**Screening of iron-doped crystals for change in volume per atom**

Among 11 iron-doped crystals, a crystal is sought whose change in volume per atom equals -0.8 %, within 0.1 %. Each candidate is calculated in turn with SevenNet-0 in SevenNet 0.13.0. The following table lists the distance to the site's neighbours of each candidate, known from earlier calculations.

```
candidate,crystal structure,defect,mean distance to neighbours (Å)
Au5Sn,R32,"Fe-doped, cell of 24 atoms",2.90
AlBN2,P3m1,"Fe-doped, −1.6% biaxial strain in the (0001) plane, cell of 36 atoms",1.85
Co2Si,Pnma,"Fe-doped, cell of 24 atoms",2.53
CoPtSi4,P4/mmm,"Fe-doped, cell of 24 atoms",2.35
CoGe,P2_13,"Fe-doped, cell of 32 atoms",2.67
TiRu,CsCl type,"Fe-doped, cell of 32 atoms",2.60
MnSe,R-3m,"Fe-doped, cell of 28 atoms",2.71
HfCoNiSi2,I-4m2,"Fe-doped, cell of 25 atoms",2.24
Al4Co3Rh,Im-3m,"Fe-doped, cell of 32 atoms",2.53
VB2,P6/mmm,"Fe-doped, cell of 24 atoms",2.23
PdPtSi2,P2_1/m,"Fe-doped, −3% biaxial strain in the (010) plane, cell of 32 atoms",2.58
```

Previous results show a trend within iron-doped crystals: a larger distance to the site's neighbours mostly goes with a smaller change in volume per atom. The search uses this to choose. The search starts with Fe-doped CoGe, whose change in volume per atom is found to be -0.1 %. A larger distance to the site's neighbours is needed after this high result, and Fe-doped Au5Sn, at 2.90 Å, is calculated next, giving -2.8 %. The last two results, on a straight line, point to a distance to the site's neighbours near 2.73 Å. Among the candidates not yet calculated, Fe-doped MnSe (2.71 Å) lies nearest and gives -0.8 %. With this value inside the tolerance, the search is complete after three runs.